Calculations with PET-MAD-S 1.6 in UPET are used to establish the share of Sb replaced by As that gives GaInSb2 (R3m) a lattice parameter c of 14.936 Å, to within 0.040 Å. No settings other than 0, 12.5, 50, 75 and 100 % are available for runs.

Starting at 75 %, the calculation yields 14.147 Å. The value is below the target, and the direction of change is not yet known, so 100 % is tried next. It gives 13.869 Å. A straight line through the last two runs reaches the target at about 4 %. The nearest available setting, 0 %, gives 14.916 Å. The result agrees with the target, 14.936 Å, to within the tolerance. The search is therefore stopped.